We want the pressure at which the lattice parameter a of ZnTe (wurtzite) reaches 4.16 Å, within 0.01 Å, and we find it with LDA calculations in GPAW 26.7.0. The runs are limited to 0, 2, 4 and 6 GPa, and nothing in between.

Our first try is at 0 GPa, and it comes out at 4.21 Å. Right now we are too high. Here the physics helps: pressure usually shortens the lattice parameters. That points us to 4 GPa, which gives 4.12 Å. Fitting a straight line to the last two results, we land at roughly 2.2 GPa. The closest setting is 2 GPa, and there we get 4.16 Å. That falls inside the tolerance around the target, and we are done after three runs.